The search covers 13 crystals that contain cadmium, with a target effective electron mass of 0.11 mₑ and a tolerance of 0.01 mₑ. Calculations are made with PBEsol in VASP, one candidate at a time. Earlier calculations give the following values of band gap for the candidates.

| candidate | band gap (eV) |
|---|---|
| MgCdGe2O6 (Pmn2_1) | 1.932 |
| Cd4TeSe2S (Pmm2) | 0.409 |
| BeCd4Te3Se2 (Imm2) | 0.656 |
| CdP2 (I4_122) | 0.670 |
| Cd3Te2S (Imm2) | 0.485 |
| Mg6ZnCdO8 (Cm) | 2.067 |
| MgZn2CdSe3S (Cm) | 1.290 |
| Cd4TeS3 (Pmm2) | 0.373 |
| Mg5Cd3S8 (Cmm2) | 2.231 |
| Al3InCd2Se8 (C2) | 1.647 |
| CaCdMo2O8 (I-4) | 2.667 |
| MgCd5TeSe5 (Cm) | 0.559 |
| Mg2ZnCdO4 (Cm) | 0.681 |

Earlier results for crystals that contain cadmium show that those with a larger band gap mostly have a larger effective electron mass. This is used to guide the choice of candidates.

1. For MgCdGe2O6, the first candidate, the effective electron mass comes out as 0.27 mₑ.
2. This is too high, so a crystal with a smaller band gap is taken next: Al3InCd2Se8, with 1.647 eV. It gives 0.16 mₑ.
3. A straight line through the last two points meets the target at a band gap of about 1.517 eV. The nearest remaining crystal is MgZn2CdSe3S (1.290 eV), which gives 0.12 mₑ.

This matches 0.11 mₑ within the tolerance, so the search is concluded with this crystal.